## Finding the share of As replaced by Sb that gives AlBAsN (P-6m2) a chosen volume per atom

For AlBAsN (P-6m2), the question is at which share of As replaced by Sb the volume per atom reaches 16.945 Å³, within 0.100 Å³. Calculations with PBE+D3(BJ) in VASP 6.6.1 answer it one run at a time. Only the following settings can be computed: 0, 25, 50, 75 and 100 %.

A first calculation at 25 % yields 15.768 Å³. This falls short of the target. One result alone cannot tell us the direction to go, so we try 50 % next and get 16.369 Å³.

The last two points, joined by a straight line, suggest about 74 %. So the next run is at 75 %, the nearest setting, with a result of 17.001 Å³. With this, the target of 16.945 Å³ is met within the tolerance, and no further runs are needed.